**Search among crystals of space group Cmmm for a target formation energy**

The aim was to find which of 13 crystals of space group Cmmm had a formation energy of −3.214 eV/atom, within 0.100 eV/atom. The formation energy was calculated with PBE+U in VASP for one candidate at a time.

The mean atomic mass of each candidate was already known and is listed in the following table.

| candidate | mean atomic mass (u) |
|---|---|
| Gd7Cu8Ge10 | 93 |
| NaCr2Cu3F12 | 30 |
| Rb4Mn3CdF12 | 42 |
| LiMn5F12 | 28 |
| Sr4NbCoO8 | 45 |
| NaV2F7 | 26 |
| NiAuF4 | 55 |
| Na4MgCo3F12 | 26 |
| Li4Gd7Zn4Si10 | 67 |
| Mn5AgF12 | 34 |
| Ba4TaCoO8 | 66 |
| Li8Eu7Sn10 | 92 |
| FePtGe2O6 | 49 |

The choice of candidates was guided by earlier results for crystals of space group Cmmm, in which the formation energy was mostly higher where the mean atomic mass was higher.

1. Mn5AgF12 was calculated first, and its formation energy was found to be −2.728 eV/atom.
2. Being too high, the result led to the choice of NaV2F7, a crystal with a lower mean atomic mass of 26 u, which yielded −3.145 eV/atom.

This result identified the crystal that had been sought, after two runs.